**Finding a target volume per atom among crystals of two elements**

Which of 14 crystals of two elements has a volume per atom of 10.88 Å³, within 0.70 Å³? The volume per atom is calculated for one candidate at a time with LDA in Quantum ESPRESSO.

Known values of mean atomic mass for the candidates:

\begin{tabular}{lrr}
\hline
candidate & structure & mean atomic mass (u) \\
\hline
Hf2Ni & antifluorite & 138.56 \\
TiSi & Cmmm & 37.98 \\
SrSb & P-62m & 104.69 \\
Ti3In & Pm-3n & 64.61 \\
Ag3Sn & P-6m2 & 110.58 \\
LaHg2 & P6/mmm & 180.03 \\
WTe2 & P6\_3/mmc & 146.35 \\
HgBi3 & Cu3Au type & 206.88 \\
Sc2O3 & P-3m1 & 27.58 \\
AuPd & R-3m & 151.69 \\
RhSb3 & Im-3 & 117.05 \\
Mo6C5 & C2/m & 57.80 \\
LaMg2 & P6\_3/mmc & 62.51 \\
NbSi & Cmcm & 60.50 \\
\hline
\end{tabular}

In earlier results for crystals of two elements, the volume per atom is mostly larger when the mean atomic mass is higher. This is used to choose the next candidate.

1. For LaMg2, the first candidate, the volume per atom comes out as 25.68 Å³.
2. To bring the value down, Sc2O3 is taken next, with a lower mean atomic mass of 27.58 u. It gives 10.48 Å³.

This is the crystal that was looked for, after two runs.